### Screening of crystals that contain indium for a given effective electron mass

Calculations with PBEsol in FLEUR are made for one candidate at a time to find which of 11 crystals that contain indium has an effective electron mass of 0.67 mₑ to within 0.02 mₑ. Starting point: minimum direct gap per candidate, from earlier calculations.

```
candidate          minimum direct gap (eV)
ScAlInN3 (Imm2)                       2.09
CsInS2 (R-3m)                         1.97
GaInP2 (P-4m2)                        0.91
LaIn2SbO6 (P-3m1)                     2.30
Sc2Ga2InN5 (R-3m)                     2.16
InBr (Cmcm)                           0.95
AlInAs2 (P-4m2)                       0.63
Y2In3N5 (R-3m)                        1.32
YScIn2N4 (R-3m)                       1.93
AlGaIn2O6 (R3)                        2.16
NaInS2 (R-3m)                         2.00
```

For crystals that contain indium, earlier results link a larger minimum direct gap to a mostly larger effective electron mass. The next candidate is chosen on that basis. First candidate: CsInS2. Calculated effective electron mass: 0.21 mₑ. The value falls short of the target. Next is LaIn2SbO6, which has a larger minimum direct gap (2.30 eV). Result: 0.66 mₑ. This is the crystal that was looked for, and the search ends.